To find a band gap of 2.61 eV, within 0.10 eV, among 15 crystals that contain magnesium, we evaluate the candidates one at a time with LAK in VASP. We take the geometries from an earlier relaxation with r2SCAN. The table below lists the mean atomic mass of each candidate, which is already known.

| candidate | structure | mean atomic mass (u) |
|---|---|---|
| MgZnO2 | R-3m | 30.42 |
| Mg2Zn3O5 | Imm2 | 32.47 |
| Mg2CdHg3Te6 | C2 | 127.37 |
| MgSO4 | Cmcm | 20.06 |
| Mg2Co3Pt3C2 | P-4m2 | 83.47 |
| Mg2ZnCdSe4 | P4/mmm | 67.79 |
| MgAl2In2CdS8 | Imm2 | 48.34 |
| MgZnCd2S4 | R3m | 55.34 |
| Na4Mg2SeS3 | Amm2 | 31.57 |
| MgZn | CsCl type | 44.84 |
| MgCd4HgSeS5 | Cm | 76.15 |
| Na4Mg2SeS3 | Fmm2 | 31.57 |
| Mg3Zn5S8 | Pm | 41.02 |
| SrMg3 | P6_3/mmc | 40.13 |
| Mg6TeSe3S2 | Pm | 47.87 |

The choice follows a trend from earlier results for crystals that contain magnesium: those with a higher mean atomic mass mostly have a smaller band gap.

The search starts with Mg3Zn5S8, whose band gap comes out at 3.61 eV. That is too high, so the next candidate has a higher mean atomic mass: MgZnCd2S4, at 55.34 u. It gives 2.46 eV. A straight line through the last two results puts the target at a mean atomic mass of about 53.47 u. Of the candidates left, MgAl2In2CdS8 comes nearest with 48.34 u, and it gives 2.63 eV. This crystal fits the target of 2.61 eV, and the search concludes after three runs in total.